Search for a given electron affinity among films that contain boron

Calculations with HSE03 in VASP, done one candidate at a time, are used to find which of 8 films that contain boron has an electron affinity of 2.23 eV within 0.08 eV. The crystal structures had been relaxed with PBEsol before these calculations. Below, the band gap of each candidate is given as found in earlier calculations.

```
candidate,crystal structure,film,band gap (eV)
GaBAs2(11-20),R3m,7.4 Å,1.093
GaCu2BSe4(100),I-4,10.8 Å,0.717
B2PN(11-20),R3m,8.7 Å,0.873
Al3B5Sb2N10(11-20),–,"7 Å, Sb at the surface",2.980
BN(11-20),wurtzite,7.6 Å,5.142
AlBN2(11-20),–,"7 Å, Al at the surface",3.026
Al3B5As2N10(11-20),–,"7 Å, As at the surface",3.089
Sc2Al3B5N10(11-20),–,"7 Å, Sc at the surface",2.176
```

Among films that contain boron, a larger band gap has mostly gone with a smaller electron affinity in earlier results, and the search uses this to choose.

A first calculation, for Al3B5Sb2N10(11-20), yields 2.60 eV. Since the result exceeds the target, AlBN2(11-20) follows, its band gap being larger at 3.026 eV. The result is 2.47 eV. With the result too high, Al3B5As2N10(11-20) is chosen for its larger band gap of 3.089 eV. It returns 3.19 eV. Contrary to the rule of thumb, Al3B5As2N10(11-20) lands further from the target. Other factors besides band gap play a part. With the result too high, BN(11-20) is chosen for its larger band gap of 5.142 eV. It returns 2.23 eV. With this result, the crystal sought has been found, and the search stops after four runs.